**Finding the share of Co replaced by Ru that gives FeCo (CsCl type) a chosen lattice parameter a**

At what share of Co replaced by Ru does the lattice parameter a of FeCo (CsCl type) come to 2.89 Å, within 0.01 Å? Calculations with PBE in VASP 6.6.1 answer this. The available settings are limited to 0, 6.25, 12.5 and 25 %.

The first calculation is done at 6.25 %. It comes out at 2.85 Å. Since the value is too low and one run shows no direction, we add a run at 25 %. It comes out at 2.89 Å. The result is close enough to the target, so we are done after two runs.